The question here is simple: which biaxial strain in the (0001) plane gives C (P6_3/mmc) a density of 2.349 g/cm³, to within 0.008 g/cm³? We answer it step by step with rev-vdW-DF2 calculations in VASP. Only the following settings are available for the runs: -2.4, -1.6, -0.8 and 0 %.

The first run, at -2.4 %, gives 2.408 g/cm³.

At the moment the value is too high. It helps to recall that stretching a crystal usually lowers its density. Following this, we choose -1.6 %, and the result is 2.365 g/cm³.

That step was in the right direction but fell short, so we continue to -0.8 %, which gives 2.323 g/cm³.

The settings -1.6 % and -0.8 % are neighbours, and the target of 2.349 g/cm³ lies between their results, but neither result is within the tolerance. The closest is -1.6 %, with 2.365 g/cm³. A straight line between the two results would reach the target at about -1.30 %.

For reference, here are all of the runs from this example, in the order we made them.

<table>
<tr><th>strain (%)</th><th>density (g/cm³)</th></tr>
<tr><td>-2.4</td><td>2.408</td></tr>
<tr><td>-1.6</td><td>2.365</td></tr>
<tr><td>-0.8</td><td>2.323</td></tr>
</table>